Objective: one of 11 crystals of three elements with a band gap of 2.6 eV, to within 0.1 eV. Method: HSE06@PBE in GPAW, one candidate per run. The calculations used structures relaxed at the r2SCAN level.

For guidance, the already known mean atomic mass of the candidates is tabulated below.

```
candidate,structure,mean atomic mass (u)
Cd3Se2S,I-4m2,87.9
AlBN2,P-4m2,16.5
Mg3Al2N4,C2/c,20.3
GeSnTe2,Fd-3m,111.6
NbRhO4,I4_1md,43.3
RbPbBr3,Pnma,106.5
Ge2SiN4,Cc,32.8
Ga8As5P3,Amm2,64.1
Cd3HgS4,P3m1,83.3
Cd3Te2S,Cm,104.1
Cs3SbBr6,Fm-3m,100.0
```

Earlier results for crystals of three elements show that a higher mean atomic mass mostly accompanies a smaller band gap. This trend guides the choice of candidates. For Ge2SiN4, the first candidate, the calculated band gap is 4.2 eV. Since the result is too high, the next candidate has a higher mean atomic mass. Ga8As5P3, with 64.1 u, gives 1.7 eV. A straight line through the last two results places the target at a mean atomic mass of about 52.8 u. The closest remaining candidate is NbRhO4 (43.3 u), which gives 2.6 eV. As this result lies within tolerance of the target value, this crystal is the one sought.